## Dependence of the density of TiV3O8 (P2/m) on the share of V replaced by Ta and choice of a working point

At which share of V replaced by Ta does the density of TiV3O8 (P2/m) reach 5.784 g/cm³, within 0.200 g/cm³? This is answered by calculations with PET-OMat-S in UPET 0.3.1. Calculations are available only at the following settings: 0, 33.3, 66.7 and 100 %.

Starting at 100 %, the result is 8.482 g/cm³. The value obtained at the extreme setting used first is too high. This leaves only the settings on one side to be examined, beginning with 66.7 %, for which the calculation gives 6.965 g/cm³. Assuming a straight-line dependence through the last two runs, the target would be met at about 41 %. At 33.3 %, the nearest available setting, the result is 5.753 g/cm³. The deviation from the target is now within the tolerance. The search therefore ends after three runs.